At what pressure does TaNb3Bi4 (Pmm2) reach a lattice parameter b of 3.8314 Å, to within 0.0020 Å? Calculations with WC in SIESTA 5.4.2 answer this. The runs are restricted to 0, 1.5, 3 and 6 GPa. No other settings can be used.

We start at 0 GPa, which gives 3.8417 Å.

So far the result is too high, and we know that pressure usually shortens the lattice parameters. That points to 3 GPa as the next setting. It gives 3.8192 Å.

From a straight line through the last two runs, the target should lie near 1.4 GPa. A run at 1.5 GPa, the nearest setting on offer, gives 3.8305 Å.

This meets the target of 3.8314 Å within the tolerance, so no further runs are needed.